A target effective hole mass among crystals that contain germanium

Among 12 crystals that contain germanium, I look for one with an effective hole mass of 0.58 mₑ, allowing 0.07 mₑ either way. Each candidate is calculated separately with PW91 in SIESTA. All structures come from an earlier relaxation with PBEsol. From earlier calculations I already know the minimum direct gap of each candidate:

```
candidate   structure  minimum direct gap (eV)
ScAgGe2O6         R-3                     2.15
Si3GeSn2        I-4m2                     0.32
HfGeO4        P-42_1m                     2.44
Ge6Te5S            P1                     0.58
SiGe             Imm2                     0.47
SiGe3Sn2N8         Cm                     1.12
SiGe2SnO8        Imm2                     1.56
AlAgGe2O6         R-3                     2.03
SiGe4SnN8         R3m                     1.54
Hf2SiGeO8          Pm                     2.47
SiGe3O8          P2/m                     1.88
Si7Ge5           P3m1                     0.59
```

Among crystals that contain germanium, a larger minimum direct gap mostly goes with a larger effective hole mass, as earlier results show. This tells me which candidate to try.

1. My first calculation is for SiGe, and it gives 0.15 mₑ.
2. That is too low, so I turn to a crystal with a larger minimum direct gap: SiGe3Sn2N8, whose minimum direct gap is 1.12 eV. It gives 0.85 mₑ.
3. The linear estimate from the last two results is a minimum direct gap of about 0.87 eV. Among the remaining crystals, Si7Ge5 with 0.59 eV is nearest, and its result is 0.18 mₑ.

Here the search comes to an end with no crystal found. Everything I have computed, read together with the rule I followed, points to a minimum direct gap between 0.59 eV and 1.12 eV. None of the candidates I have left untried lies there. The closest value came from SiGe3Sn2N8, with 0.85 mₑ.